## Matching a wanted work function with one of the films that contain tin

Suppose we need a work function of 4.039 eV, within 0.010 eV, and have 10 films that contain tin to choose from. Using PBE in Quantum ESPRESSO 7.5, we calculate the work function of one candidate after another.

Here is the mean nearest-neighbour distance of each candidate, as found in earlier calculations.

| candidate | crystal structure | film | mean nearest-neighbour distance (Å) |
|---|---|---|---|
| HfSn2(0001) | P6_222 | 7.7 Å | 2.999 |
| Sn3Te2(010) | P2_1/m | 8.1 Å | 2.912 |
| Ni3Au2Sn2(001) | C2/m | 15.1 Å | 2.570 |
| Sn5Sb(010) | Cm | 6.0 Å | 3.092 |
| Pt6Si3GeSn2(100) | – | 8 Å, Sn at the surface | 2.491 |
| NiCuAgSn(110) | F-43m | 4.4 Å | 2.620 |
| WSn2(0001) | P6_222 | 12.5 Å | 2.805 |
| CuAuSn(001) | I4/mmm | 19.4 Å | 2.743 |
| Rh2SnBi(10-10) | – | 7 Å, Sn at the surface | 2.689 |
| PdSn4(001) | Ccce | 9.8 Å | 2.726 |

We can use a trend from earlier results: in films that contain tin, a larger mean nearest-neighbour distance usually comes with a smaller work function.

The first candidate is WSn2(0001), with a work function of 4.194 eV.

This lies above the target. A crystal with a larger mean nearest-neighbour distance comes next, namely HfSn2(0001) (2.999 Å), and the result is 4.034 eV.

That matches 4.039 eV closely enough, and we have found our crystal.